The target here is a band gap of 1.72 eV for ZnO (zinc blende), accepted within 0.01 eV. Runs at different values of the shear strain between [001] and [110] are calculated with G0W0@PBE in VASP 6.6.1 until one meets it. The calculations start from structures that were relaxed earlier with PBEsol. Runs are available only at the following settings: 0, +1.8, +3.6 and +5.4 %.

The search starts at 0 %, where the result is 1.81 eV. Because the first run was made at an extreme setting and came out too high, every remaining choice lies on one side of it. The workflow therefore moves to +3.6 %, and this run returns 1.76 eV.

From the last two runs, a linear estimate puts the target at about +6.5 %. The run is made at +5.4 %, the nearest available setting, and gives 1.72 eV. With this result inside the tolerance, the workflow stops, having used three runs in total.